# Locating a prescribed band gap among crystals that contain silicon

This section reports on a search among 9 crystals that contain silicon for one with a band gap of 4.219 eV, with a tolerance of 0.200 eV. Each candidate is calculated in turn with PBE in Quantum ESPRESSO 7.5. Before the present calculations, PBEsol had been used to relax the crystal structures.

Each candidate's mean atomic mass, known beforehand, is given in the following table.

| candidate | structure | mean atomic mass (u) |
|---|---|---|
| HfSiSn2O8 | Cmm2 | 47.7 |
| Co2Pd2PtSi5 | P4mm | 66.6 |
| SiPbAs2 | P3m1 | 96.3 |
| SiO2 | P4_12_12 | 20.0 |
| Si9Ge | Imm2 | 32.5 |
| YCo2Si2 | I4/mmm | 52.6 |
| TiSi2 | Fddd | 34.7 |
| LuTaSi2O8 | I-4m2 | 45.0 |
| MgSiN2 | Pna2_1 | 20.1 |

For crystals that contain silicon, a higher mean atomic mass has mostly been accompanied by a smaller band gap in earlier results. This relation is used to direct the search.

The first candidate is Si9Ge, whose band gap comes out as 0.518 eV. As the value is too low, the search moved to a lower mean atomic mass, taking SiO2 (20.0 u). The outcome was 5.641 eV. From a linear estimate through the last two points, a mean atomic mass of about 23.5 u is expected to meet the target. MgSiN2, with 20.1 u, lies closest, and it gave 4.142 eV. This identifies the crystal sought, and no further candidates need to be examined.